The question here is the pressure at which Ba2SnO4 (I4/mmm) attains a minimum optical phonon frequency of 92.64 cm⁻¹, within 0.40 cm⁻¹, and it is answered by calculations with PBEsol in VASP. Runs could be performed at 0, 1.5, 3 and 4.5 GPa and at no other settings.

The first run, at 1.5 GPa, gives 89.72 cm⁻¹. The value falls short of the target, and with only one run the direction is unknown. A second run at 0 GPa gives 86.70 cm⁻¹. The last two runs, joined by a straight line, point to about 3.0 GPa. The closest available setting, 3 GPa, gives 92.57 cm⁻¹. That result is within the tolerance, and no further runs were needed.